The goal is a mean nearest-neighbour distance of 2.885 Å, within 0.030 Å, among 11 crystals that contain bismuth. Each candidate is calculated in turn, using PBE+D3(BJ) in GPAW. Below, every candidate appears with its known mean atomic mass.

| candidate | mean atomic mass (u) |
|---|---|
| AuBiF4 (Cmmm) | 80 |
| TaBiAs2Cl2 (P-6m2) | 102 |
| VBiSe2S2 (Pm) | 80 |
| Bi2Sb2Te3Se3 (C2/m) | 128 |
| Ta2InBiSe8 (P2) | 110 |
| AuBiTe2 (P3m1) | 165 |
| Bi8PSe3 (P3m1) | 162 |
| BiSbI6 (P312) | 137 |
| Bi6TeSe5 (P3m1) | 148 |
| InBi (NiAs type) | 162 |
| BiI (P6_3/mmc) | 168 |

Guiding the search is a trend seen earlier in crystals that contain bismuth, whose members with a higher mean atomic mass mostly show a larger mean nearest-neighbour distance. A first run on VBiSe2S2 yields 2.456 Å. The value lies below the target. Next is Bi2Sb2Te3Se3, whose mean atomic mass of 128 u is higher, and it gives 2.901 Å. That matches the target of 2.885 Å, and the search among crystals stops here.